### Finding the strain along [0001] under uniaxial stress that gives K2CO3 (P6_3/mmc) a chosen transverse strain

For K2CO3 (P6_3/mmc), the transverse strain depends on the strain along [0001] under uniaxial stress. The search seeks a transverse strain of 0.7 %, within 0.1 %. The calculations use SevenNet with SevenNet-0+D3(BJ). Runs can be made at -3, -1.5, +1.5 and +3 % only.

The first run, at +3 %, gives -0.6 %. So far the value was too low. The search moved to +1.5 % because a crystal that is stretched in one direction usually shrinks across it. This run gave -0.3 %. The last two runs define a straight line. It meets the target at about -3.5 %. The next run is at -3 %, the nearest setting. The result is 0.7 %. This is close enough to the target. The search took three runs in all.